## Tuning the mean nearest-neighbour distance of SiGe2 (I4_1/amd) by biaxial strain in the (001) plane

At which biaxial strain in the (001) plane does the mean nearest-neighbour distance of SiGe2 (I4_1/amd) equal 2.4102 Å, within 0.0020 Å? Tersoff calculations in LAMMPS are used to answer this. Runs are available at 0, +1, +2 and +3 % and at no intermediate or further settings.

The first run, at 0 %, gives 2.4038 Å. It is known that stretching a crystal usually moves its atoms apart. With the current value too low, this points to +1 % as the next setting. The run gave 2.4137 Å. The results for the neighbouring settings 0 % and +1 % enclose 2.4102 Å, but both miss it by more than the tolerance. The search therefore finds no suitable setting. The closest value is 2.4137 Å for +1 %, and a straight line between the two results gives about +0.6 %.